# Exercise: the volume per atom of W2MoO9 (P-3m1) as a function of the biaxial strain in the (0001) plane

Using VASP and PBE, we search for the biaxial strain in the (0001) plane at which W2MoO9 (P-3m1) reaches a volume per atom of 14.085 Å³ within 0.020 Å³. Calculations are available only at the following settings: 0, +1, +2 and +3 %.

The first run, at 0 %, gives 14.037 Å³. Recall that stretching a crystal usually gives it more volume. The value so far being too low, the next run takes +1 %, and the result is 14.156 Å³. Between the neighbouring settings 0 % and +1 % lies the target, 14.085 Å³, but neither result is within the tolerance. The search therefore ends without a match. The closest is 0 %, giving 14.037 Å³. Interpolating in a straight line gives about +0.4 %.